### Search over pressure for a wanted volume per atom of Ba2NbSnO6 (P4/mmm)

Calculations with SevenNet-l3i5 in SevenNet determine the pressure that brings the volume per atom of Ba2NbSnO6 (P4/mmm) to 14.21 Å³ within 0.06 Å³. The available settings are limited to 0, 5, 10 and 15 GPa.

At 0 GPa the value is 14.69 Å³.

The value so far is too high. Since pressure lowers the volume per atom, the next setting is 5 GPa, which gives 14.19 Å³.

That matches 14.21 Å³ within tolerance, and the search stops here, after two runs.